In this exercise we look for the pressure at which RuMoN2 (P3m1) has a change in volume per atom of -6.4 %, within 0.2 %. The calculations are done with PET-OMAD-S in UPET 0.3.1. Runs are available only at 5, 10, 15 and 20 GPa, and no intermediate settings may be used.

The first run, at 10 GPa, gives -3.5 %. We are above the target and do not yet know the direction to move in, so we calculate at 5 GPa as well and get -1.9 %. From a linear estimate through the last two runs, the target should lie near 19.1 GPa. The closest setting on offer is 20 GPa, which gives -6.3 %. This falls within the tolerance, and with it the search ends after three runs in all.